At which thickness of a film with (010) faces does the surface energy of TaVO5 (P2_1/m) come to 0.638 J/m², within 0.009 J/m²? Calculations with r2SCAN, run in VASP, are used to answer this. Runs can be performed at the following settings only: 3.7, 5.6, 7.4 and 9.3 Å.

The search begins at 9.3 Å, which gives 0.789 J/m². An extreme setting was used first and produced a result above the target. Only one side of the range is left to search. 5.6 Å gave 0.618 J/m². The target lies between the results at 5.6 Å and 9.3 Å. Next, 7.4 Å is run, between the two, giving 0.640 J/m². This is within the tolerance of the target, and the search ends.